In this protocol the transverse speed of sound of 12 crystals that contain sulfur is calculated one crystal after the other with r2SCAN in the unnamed plane-wave code until one of them reaches 2.15 km/s within 0.04 km/s. For each candidate, the volume per atom is already known from previous calculations, as the table shows.

| candidate | structure | volume per atom (Å³) |
|---|---|---|
| ZnGaCuS3 | Cm | 19.0 |
| ZnHg2TeS2 | Imm2 | 26.6 |
| ZnCd3SeS3 | Amm2 | 24.7 |
| TiZnCu2Se2S2 | Fmm2 | 20.3 |
| GaCd2CuS4 | I-42m | 21.8 |
| LaSc2S4Cl | P4/mmm | 28.7 |
| InCuSeS | Pm | 22.8 |
| BeCu3S4 | P-43m | 16.5 |
| Sn3PbS4 | Pm-3m | 25.1 |
| HfSO | P2_13 | 15.3 |
| Cd5PbS6 | C2/m | 21.3 |
| Al3CuP2S2 | P-4m2 | 19.4 |

Among crystals that contain sulfur, a larger volume per atom has in earlier results mostly gone together with a lower transverse speed of sound. The search uses this to decide which candidate to try.

For ZnHg2TeS2, with which the search opens, the result is 1.65 km/s. This is too low, so the next candidate should have a smaller volume per atom. We choose InCuSeS, whose volume per atom is 22.8 Å³, and obtain 2.19 km/s. With this value inside the tolerance, the crystal sought has been found, and the search ends after two runs.